At which biaxial strain in the (001) plane does the density of ScS (rock salt) attain 3.55 g/cm³, within a tolerance of 0.01 g/cm³? This question is addressed by SCAN calculations in VASP 6.6.1. Runs could be performed exclusively at -1, 0, +1 and +2 %, and no intermediate settings were considered.

At 0 %, the first result is 3.61 g/cm³. The current value is too high. As stretching a crystal usually lowers its density, the appropriate next setting is +1 %, for which the calculation returned 3.55 g/cm³. This falls within the tolerance, and the search is accordingly concluded.